The question was at which thickness of a hydrogen-capped film with (110) faces the band gap of Si (diamond) reaches 1.51 eV, to within 0.03 eV. I've tried to answer it with HSE06 calculations in VASP. For the geometries, I used structures that had been relaxed with PBE beforehand. I should mention that I'm limited to 5.8, 9.7, 13.6 and 17.4 Å, and runs at any other setting aren't possible.

At 13.6 Å, the starting point, the result was 1.59 eV.

That is above the target. To see which way the value moves, a second run was needed, and at 17.4 Å it gave 1.51 eV. That falls within the tolerance, so no further runs were needed.